Which of 12 crystals that contain niobium has a mean nearest-neighbour distance of 2.64 Å, within 0.02 Å? We calculate the mean nearest-neighbour distance one candidate at a time with r2SCAN in VASP 6.6.1. Each candidate comes with a known mean atomic mass, listed below.

| candidate | mean atomic mass (u) |
|---|---|
| NaCaNbBiO6 (F-43m) | 46.1 |
| Ti2NbVN4 (C2/m) | 37.0 |
| Ba3ZrNb2O9 (P4/mmm) | 55.5 |
| Hf2NbFeO8 (Cmm2) | 52.8 |
| TaNbSiC (R3m) | 78.5 |
| Nb6PbS16 (Amm2) | 55.5 |
| NbMo2N3 (P6_3/mmc) | 54.5 |
| TaNbSi3C5 (P3m1) | 41.8 |
| Zr2NbCN2 (I4mm) | 52.6 |
| BaSrZrNbO6 (Pmmm) | 50.5 |
| NbAg3TeS3 (R3m) | 80.0 |
| NbAs (WC type) | 83.9 |

Among crystals that contain niobium, a higher mean atomic mass mostly goes with a larger mean nearest-neighbour distance, according to earlier results. The search uses this to pick candidates.

The first candidate is Ti2NbVN4, and its mean nearest-neighbour distance comes out at 2.07 Å.

To bring the value up, we take NbAs, a crystal with a higher mean atomic mass of 83.9 u. The result is 2.63 Å.

This is the crystal in question, and the search ends after two runs.